### Search over biaxial strain in the (111) plane for a target density of CoIrMo6 (Pm-3)

The question is which biaxial strain in the (111) plane brings the density of CoIrMo6 (Pm-3) to 11.36 g/cm³ within 0.01 g/cm³. It is answered by runs with PET-OMat-S in UPET. Results can be obtained at -0.75, 0, +0.75 and +1.5 % only.

The first run is at −0.75 % and gives 11.51 g/cm³. So far the value is too high. It is known that stretching a crystal usually lowers its density. This points to +0.75 % as the next setting. The result is 11.36 g/cm³. This lies within the tolerance. The search ends after two runs.